# Which crystal to pick among films that contain potassium for a target electron affinity

This entry follows a search among 10 films that contain potassium for an electron affinity of 1.740 eV, to within 0.070 eV. Each candidate was calculated in turn with PBEsol in VASP. Previous calculations already provide the band gap for all candidates. They are collected in the table.

```
candidate       crystal structure                    film  band gap (eV)
KHgSb(11-20)             P6_3/mmc                   9.6 Å            0.8
K2S(111)             antifluorite                  17.0 Å            2.2
RbKCl2(110)                     –  9 Å, Rb at the surface            4.4
KNa2F3(001)                     –  8 Å, Na at the surface            4.7
KBiS2(11-20)                 R-3m                  12.3 Å            1.8
K4NiPtH4(110)              P4/mmm                   5.7 Å            0.4
KCl(001)                rock salt                   9.4 Å            5.0
KAgTe(100)                 P4/nmm                   9.4 Å            0.9
KCaCO3F(11-20)              P-6m2                   7.6 Å            4.0
KGdS2(11-20)                 R-3m                   8.1 Å            1.7
```

Within films that contain potassium, the band gap and the electron affinity have mostly moved in opposite directions in earlier results: a larger band gap, a smaller electron affinity. That helps decide where to look. The first candidate is KGdS2(11-20), whose electron affinity comes out at 2.887 eV. Since the value is too high, the next candidate should have a larger band gap. That is RbKCl2(110), at 4.4 eV, and it yields 1.234 eV. Drawing a straight line through the two most recent results gives a band gap of roughly 3.6 eV. Among those left, KCaCO3F(11-20) (4.0 eV) is nearest, and its result is 1.772 eV. The search is finished: this is the crystal that was sought, found after three runs.